**An elastic constant C11 to order: picking from crystals of three elements**

The goal is a crystal with an elastic constant C11 of 68.8 GPa, within 10.0 GPa, from a pool of 12 crystals of three elements. Calculations with PET-OMAD-S, run in UPET, check the candidates one by one. Earlier calculations give the mean nearest-neighbour distance of each candidate, as listed below.

\begin{tabular}{lr}
\hline
candidate & mean nearest-neighbour distance (Å) \\
\hline
SrMoO4 (I4\_1/a) & 1.9079 \\
Ga2SbP (P3m1) & 2.4332 \\
TaAgP2 (R-3m) & 2.5828 \\
SiSn3C6 (R3m) & 1.8699 \\
MoSi4C5 (P3m1) & 1.8986 \\
SrZn2P2 (P-3m1) & 2.5502 \\
K4ZnAs2 (R-3m) & 2.8941 \\
CsLi3S2 (P-3m1) & 2.4838 \\
MgCdAg2 (Heusler) & 2.8498 \\
Nb3CN (R3m) & 2.1671 \\
In4AsP3 (R3m) & 2.5550 \\
RuMoN2 (P6\_3/mmc) & 2.1292 \\
\hline
\end{tabular}

Within crystals of three elements, earlier results link a larger mean nearest-neighbour distance to a lower elastic constant C11 in most cases. That link steers the choice.

We begin with TaAgP2. Its elastic constant C11 comes out as 121.8 GPa. The result lies above the target. We move to a crystal with a larger mean nearest-neighbour distance, MgCdAg2 (2.8498 Å), and get 85.4 GPa. That is too high, so the next candidate should have a larger mean nearest-neighbour distance: K4ZnAs2, at 2.8941 Å. It gives 27.4 GPa. Across three runs, the results and the guiding rule narrowed the likely mean nearest-neighbour distance of the wanted crystal to between 2.8498 Å and 2.8941 Å. Yet the list of untried candidates holds none in that range. The search therefore closes with MgCdAg2 as the closest result, at 85.4 GPa.